Our goal is a crystal with a formation energy of -0.5463 eV/atom, within 0.0400 eV/atom, chosen from 11 crystals of space group Cm that contain carbon. The calculations use PBE in the unnamed code, and we run them for one candidate at a time. Earlier calculations give us the volume per atom of every candidate. These values are collected in the following table.

| candidate | volume per atom (Å³) |
|---|---|
| GeSn2C | 22.5 |
| Ti4Mo4C5 | 12.1 |
| SrTa2NbC6 | 12.6 |
| TaVCN | 10.2 |
| Si6Ge2SnC3 | 16.9 |
| Ag4GeCS6 | 24.3 |
| Si8GeSn2C5 | 15.7 |
| Si3Ge4Sn2C | 21.8 |
| Si2Ge2C | 17.1 |
| Nb2V2CN3 | 10.1 |
| Si10SnC | 19.5 |

Among crystals of space group Cm that contain carbon, a larger volume per atom mostly goes together with a higher formation energy, as earlier results show. This gives us a useful hint for choosing the next candidate. To begin, we calculate Si6Ge2SnC3 and obtain a formation energy of 0.3679 eV/atom. Since the value exceeds the target, the next candidate should have a smaller volume per atom. The calculation for Nb2V2CN3, whose volume per atom is 10.1 Å³, gives -0.8721 eV/atom. Joining the last two results with a straight line points to a volume per atom near 11.9 Å³. We choose Ti4Mo4C5, whose volume per atom of 12.1 Å³ is closest, and get -0.5189 eV/atom. This time the result is -0.5189 eV/atom for Ti4Mo4C5, and that meets the target. In total we needed three runs.